**Exercise: the density of WMo2S6 (P3m1) as a function of the strain along [11-20] under uniaxial stress**

Using VASP and PBE+D3(BJ), we search for the strain along [11-20] under uniaxial stress at which WMo2S6 (P3m1) reaches a density of 6.045 g/cm³ within 0.007 g/cm³. Calculations are available only at the following settings: -2, -1, 0, +1 and +2 %.

To start, we try 0 %, which gives 6.081 g/cm³. So far the result is too high. We know that stretching a crystal usually lowers its density. Following that, the next run uses +2 % and yields 6.015 g/cm³.

Drawing a straight line through the last two points gives an estimate of about +1.1 %. We run the nearest setting, +1 %, and get 6.047 g/cm³. With this result inside the tolerance, the search ends after three runs.